Here we search for the share of In replaced by Al that gives Sc3In2N5 (R-3m) a mean nearest-neighbour distance of 2.194 Å, to within 0.005 Å. The calculations are done with PBEsol, using VASP 6.6.1. It helps to know from the start that runs are possible only at 0, 25, 50, 75 and 100 % and at no setting in between.

To start, we run the calculation at 25 %. It gives 2.209 Å.

We are too high so far. A single run does not show which way to go, so a second run at 75 % is needed. It gives 2.155 Å.

A straight line through the last two runs reaches the target at about 39 %. The nearest setting available is 50 %, and it gives 2.182 Å.

Here no available setting gives the target. The neighbouring settings 25 % and 50 % give results on either side of 2.194 Å, yet both fall outside the tolerance. The nearest result comes from 50 %, which gives 2.182 Å. If we draw a straight line between the two results, it meets the target at about 39 %.